At which pressure does the mean nearest-neighbour distance of NbC (rock salt) reach 2.224 Å, within 0.001 Å? This is answered by calculations with r2SCAN in the unnamed plane-wave code. We can perform runs at 0, 2.5, 5, 7.5 and 10 GPa, but at no other settings.

A first calculation at 0 GPa returns 2.241 Å.

The present result is too high, and pressure usually brings the atoms closer together. This points to 2.5 GPa as the next setting. There the value comes out at 2.235 Å.

The last two runs, joined by a straight line, point to roughly 7.1 GPa. The closest setting that can be used is 7.5 GPa, and it yields 2.224 Å.

The result lies close enough to the target of 2.224 Å, and the search stops after three runs.

For reference, every run from the steps above is collected here in the order it was made.

| pressure (GPa) | mean nearest-neighbour distance (Å) |
|---|---|
| 0 | 2.241 |
| 2.5 | 2.235 |
| 7.5 | 2.224 |